### Which of the crystals that contain tantalum has the wanted density of states near the Fermi level

The task is to find, among 10 crystals that contain tantalum, one with a density of states near the Fermi level of 0.662 states/eV per atom, to within 0.020 states/eV per atom. Each candidate is calculated separately with optB86b-vdW in VASP.

The table below lists the volume per atom of each candidate, taken from earlier calculations.

| candidate | structure | volume per atom (Å³) |
|---|---|---|
| Ta5NbC3 | P31m | 13.87 |
| HfTa3Si2Ge2 | Pm | 16.41 |
| TaSi | NiAs type | 15.91 |
| TaWMo2 | P2/m | 16.16 |
| TaWMoAs3 | P3m1 | 16.62 |
| Ta2NbN3 | Amm2 | 10.89 |
| TaC | zinc blende | 13.98 |
| TaPt2 | I4/mmm | 16.23 |
| Ta3CN2 | Amm2 | 11.67 |
| TaSe2 | P6_3/mmc | 21.82 |

Earlier data on crystals that contain tantalum show a tendency that helps here. Those with a larger volume per atom mostly also have a higher density of states near the Fermi level, and the next candidate is chosen accordingly.

The first candidate is TaSi, with a density of states near the Fermi level of 0.480 states/eV per atom. That is too low, so the next candidate has a larger volume per atom: TaWMoAs3, with 16.62 Å³. It gives 0.540 states/eV per atom. Since the result lies below the target, we turn to a crystal with a larger volume per atom. This is TaSe2, at 21.82 Å³, and it gives 0.798 states/eV per atom. After three runs, the search ends without a match. The results so far and the rule that guided the search place the wanted crystal at a volume per atom between 16.62 Å³ and 21.82 Å³, yet none of the untried candidates falls in that range. The closest result was that of TaWMoAs3, at 0.540 states/eV per atom.